Finding the biaxial strain in the (001) plane at which LuVO4 (I4_1/amd) reaches a set volume per atom

Question: at which biaxial strain in the (001) plane does the volume per atom of LuVO4 (I4_1/amd) reach 12.82 Å³, within 0.02 Å³? I answer it with HSE06 calculations in the unnamed code. I can only run the calculations at 0, +0.8, +1.6 and +2.4 %.

I start at +1.6 %, which gives 13.11 Å³. Stretching a crystal usually gives it more volume. With the current value too high, that points me to 0 %, and the run there gives 12.81 Å³.

That is within the tolerance, so I stop here after two runs. For exactly 12.82 Å³, interpolation between the runs gives a setting of about +0.053 %.